# Which of the crystals that contain mercury reaches a given shear modulus

Among 11 crystals that contain mercury, we look for one with a shear modulus of 30 GPa within 1 GPa, calculating the shear modulus with Stillinger-Weber in LAMMPS 22 Jul 2025 for one candidate at a time. The table below collects the mean nearest-neighbour distance of every candidate from earlier calculations.

```json
[
  {"candidate": "CdHgS2 (P6_3mc)", "mean nearest-neighbour distance (Å)": 2.529},
  {"candidate": "ZnCd2HgS4 (Cm)", "mean nearest-neighbour distance (Å)": 2.431},
  {"candidate": "Zn5Hg3S8 (P3m1)", "mean nearest-neighbour distance (Å)": 2.371},
  {"candidate": "CdHg5Te6 (P31m)", "mean nearest-neighbour distance (Å)": 2.798},
  {"candidate": "ZnHg4S5 (I-4m2)", "mean nearest-neighbour distance (Å)": 2.482},
  {"candidate": "HgZnTe2 (R3m)", "mean nearest-neighbour distance (Å)": 2.678},
  {"candidate": "Zn2Cd2Hg2Se3S3 (Pm)", "mean nearest-neighbour distance (Å)": 2.475},
  {"candidate": "Cd3HgSeS3 (P3m1)", "mean nearest-neighbour distance (Å)": 2.538},
  {"candidate": "ZnCd2Hg2S5 (Imm2)", "mean nearest-neighbour distance (Å)": 2.477},
  {"candidate": "Hg2SeS (Pmc2_1)", "mean nearest-neighbour distance (Å)": 2.562},
  {"candidate": "Cd2HgTe2Se (Imm2)", "mean nearest-neighbour distance (Å)": 2.723}
]
```

Among crystals that contain mercury, a larger mean nearest-neighbour distance mostly goes with a lower shear modulus, according to earlier results. The search uses this to pick the next candidate. For the first candidate, HgZnTe2, the calculation yields 17 GPa. To bring the result up, we take a crystal with a smaller mean nearest-neighbour distance, namely ZnCd2HgS4 at 2.431 Å. Its result is 32 GPa. A straight line through the last two results crosses the target at a mean nearest-neighbour distance near 2.464 Å. We therefore calculate Zn2Cd2Hg2Se3S3, whose mean nearest-neighbour distance of 2.475 Å is closest, and get 30 GPa. This crystal is the one the search looks for, so it ends here.